Screening films with (001) faces by ionisation energy

Among 12 films with (001) faces I want to find one with an ionisation energy of 7.606 eV, within 0.100 eV. The ionisation energy is computed with PBEsol in GPAW 26.7.0 for one candidate after another.

I start from the mean nearest-neighbour distance of the candidates, which is known from earlier calculations:

| candidate | crystal structure | film | mean nearest-neighbour distance (Å) |
|---|---|---|---|
| SnF2(001) | P2_12_12_1 | 8.2 Å | 2.074 |
| MgZr2O5(001) | Cmcm | 10.4 Å | 1.962 |
| HfGeO4(001) | I4_1/a | 10.5 Å | 1.844 |
| LuAgSe2(001) | P2_12_12_1 | 13.4 Å | 2.621 |
| GeO2(001) | rutile | 5.8 Å | 1.811 |
| PbSe(001) | rock salt | 6.2 Å | 2.790 |
| ZrO2(001) | P2_1/c | 7.8 Å | 1.987 |
| CsBr(001) | rock salt | 14.4 Å | 3.563 |
| NbInO4(001) | P2/c | 5.1 Å | 1.896 |
| CdS(001) | rock salt | 10.8 Å | 2.643 |
| Sn2PbSe3(001) | – | 9 Å, Sn at the surface | 2.908 |
| Ta2ZnO6(001) | C2 | 17.5 Å | 1.872 |

Among films with (001) faces, a larger mean nearest-neighbour distance has mostly gone with a lower ionisation energy in earlier results, so I let that steer the search.

For NbInO4(001), the first candidate, I find 6.952 eV. Since the value lies below the target, I choose a crystal with a smaller mean nearest-neighbour distance. This is GeO2(001) (1.811 Å), which gives 8.196 eV. Since the value lies above the target, I choose a crystal with a larger mean nearest-neighbour distance. This is Ta2ZnO6(001) (1.872 Å), which gives 6.061 eV. The value falls short, so I look for a smaller mean nearest-neighbour distance and pick HfGeO4(001), at 1.844 Å. Its result is 7.578 eV. The crystal I was looking for is HfGeO4(001), with 7.578 eV.